# Tuning the density of Co3Mo (P6_3/mmc) by pressure

To determine the pressure that gives Co3Mo (P6_3/mmc) a density of 10.48 g/cm³ (within 0.02 g/cm³), I performed calculations with PBEsol in the unnamed plane-wave code. Calculations are available only at the following settings: 0, 0.3, 0.7, 1.5, 3, 5, 7.5 and 10 GPa.

I started the search at 1.5 GPa, where the value comes out as 10.27 g/cm³. The value so far is too low. Since pressure raises the density, I move to 5 GPa, which gives 10.39 g/cm³. On a linear estimate from the last two runs, the target lies at about 7.62 GPa. The next run was therefore at 7.5 GPa, which is as close as the settings allow, and it gives 10.48 g/cm³. That is close enough to 10.48 g/cm³, and the search is complete.